Picking one crystal from crystals of space group P-4m2 that contain tin by its minimum optical phonon frequency

This search goes through 11 crystals of space group P-4m2 that contain tin, one at a time, until one shows a minimum optical phonon frequency of 66.5 cm⁻¹ within 3.0 cm⁻¹. Method: r2SCAN in VASP.

Mean nearest-neighbour distance of each candidate, from earlier calculations:

| candidate | mean nearest-neighbour distance (Å) |
|---|---|
| GeSn2Pb | 2.751 |
| Si7Sn | 2.394 |
| GeSn2C | 2.365 |
| Si3Sn | 2.440 |
| SiSn2C | 2.348 |
| Ge3Sn | 2.531 |
| Si11Sn | 2.381 |
| Si2GeSn | 2.474 |
| ZrTiPd2Sn2 | 2.708 |
| SiGeSn2 | 2.620 |
| SiSn2Pb | 2.713 |

The choice follows earlier results for crystals of space group P-4m2 that contain tin: those with a larger mean nearest-neighbour distance mostly have a lower minimum optical phonon frequency.

The first candidate is GeSn2Pb. Its minimum optical phonon frequency comes out as 27.3 cm⁻¹. Since the value is too low, Ge3Sn is tried next for its smaller mean nearest-neighbour distance of 2.531 Å. It gives 67.8 cm⁻¹. That matches the target of 66.5 cm⁻¹ within the tolerance. Search done after two runs.